**Reaching a chosen band gap in ZrGeO4 (I4_1/a) by adjusting biaxial strain in the (001) plane**

At which biaxial strain in the (001) plane does the band gap of ZrGeO4 (I4_1/a) reach 4.41 eV, within 0.04 eV? To answer this, calculations with r2SCAN in the unnamed plane-wave code are run at several settings. The settings available for the runs are limited to 0, +1.5, +3 and +4.5 %.

We begin at 0 %, where the calculation yields 4.59 eV.

With the first setting at the end of the range giving a value that is too high, there is only one direction left in which to look. The search therefore continues with +1.5 %, which yields 4.40 eV.

This meets the target of 4.41 eV within the tolerance, and so the search is finished.

An interpolation between the runs places the setting for exactly 4.41 eV at about +1.42 %.